Identification of a crystal with a given effective hole mass among crystals of 5 elements

Calculations with PBE in CP2K 2026.2 are used to find, among 12 crystals of 5 elements, one with an effective hole mass of 1.608 mₑ within 0.080 mₑ. Each calculation treats a single candidate. Before these calculations, the structures were relaxed with PBEsol.

The band gap of each candidate is known from earlier calculations and is listed in the following table.

| candidate | band gap (eV) |
|---|---|
| Mg3Cd4HgSe4S4 (P3m1) | 1.24 |
| Al7InSb2As2P4 (Cm) | 0.69 |
| La2Y2ScAl3O12 (P-4) | 3.49 |
| SrLi2TaNbO7 (P4/nmm) | 1.57 |
| BaSrHfTiO6 (Pmmm) | 2.41 |
| LaYTaNbO8 (C2) | 3.63 |
| K2Li8NbSbO10 (P1) | 3.66 |
| Mg4ZrSi2SnN8 (P1) | 2.68 |
| YSc4AlInN7 (Cm) | 0.68 |
| MgCd4Hg3Se4S4 (P3m1) | 0.37 |
| ZrHfSi2Ge4O16 (C2/m) | 1.68 |
| Mg2Cd2SiGeO8 (Imm2) | 1.75 |

Earlier results for crystals of 5 elements show that those with a larger band gap mostly have a larger effective hole mass. This guides the choice of the next candidate. Starting with Mg4ZrSi2SnN8, one obtains 2.309 mₑ. Too high a result calls for a smaller band gap. The candidate ZrHfSi2Ge4O16, at 1.68 eV, gives 1.710 mₑ. A straight line through the two latest results reaches the target at a band gap near 1.51 eV. With 1.57 eV, SrLi2TaNbO7 is the nearest remaining candidate and gives 1.596 mₑ. This crystal is therefore the one sought, and the search ends.